Calculations with PBE in Quantum ESPRESSO 7.5 determine the thickness of a film with (100) faces at which the surface energy of NbAsP (C2/m) comes to 1.466 J/m², within 0.007 J/m². The choice of setting is restricted to 4, 8, 12.1 and 16.1 Å.

The search begins at 8 Å, giving 1.414 J/m².
The value is too low. With only one run, the direction is unknown, so 12.1 Å is tried next and gives 1.452 J/m².
The change went the right way but not far enough. At 16.1 Å, further on, the result is 1.469 J/m².
This meets the target within the tolerance, and no further runs are needed.

The runs are given below in the sequence in which they were performed.

| thickness (Å) | surface energy (J/m²) |
|---|---|
| 8 | 1.414 |
| 12.1 | 1.452 |
| 16.1 | 1.469 |